The aim is to find the shear strain between [110] and [001] at which the minimum direct gap of Sc8AlInN10 (P4/m) reaches 0.506 eV, within 0.007 eV. This is determined by calculations with PBEsol in VASP. Only the settings 0, +1.5, +3 and +4.5 % can be used for the runs.

The first setting tested was 0 %, giving 0.548 eV.

The first run was made at the extreme end of the available settings, and its result was too high. Only settings on one side therefore remain, and +1.5 % was taken next. It gave 0.508 eV. With this result inside the tolerance, the search was concluded after two runs.